The question is which of 9 crystals that contain germanium has an effective electron mass of 0.284 mₑ, within 0.010 mₑ. I calculate the effective electron mass with SCAN in VASP 6.6.1, one candidate at a time. Before these calculations, rev-vdW-DF2 serves to relax the crystal structures.

We already have the band gap for every candidate from earlier calculations. They are:

| candidate | band gap (eV) |
|---|---|
| GeSnS2 (Pmc2_1) | 1.080 |
| ZnGeSn2O4 (Cm) | 1.282 |
| ScGe2SbTe5 (P3m1) | 0.373 |
| GeSnS2 (Cmc2_1) | 0.976 |
| GeSnSe2 (Cmc2_1) | 0.332 |
| GeSnO2 (Pmc2_1) | 0.861 |
| Ge2BiSbTe5 (P3m1) | 0.309 |
| MgGeO2 (P4mm) | 1.093 |
| GeSnO2 (Cmc2_1) | 1.764 |

Earlier results for crystals that contain germanium show that those with a larger band gap mostly have a larger effective electron mass, and I use that to guide the choice.

My first calculation is for GeSnO2 (Pmc2_1) and gives 0.391 mₑ.

Since the result lies above the target, I pick GeSnSe2, whose band gap is smaller at 0.332 eV. It gives 0.217 mₑ.

Going by a straight line through the last two results, the target lies near a band gap of 0.536 eV. The closest remaining candidate is ScGe2SbTe5, at 0.373 eV, which gives 0.289 mₑ.

This lies within the tolerance, so the search ends with this crystal after three runs.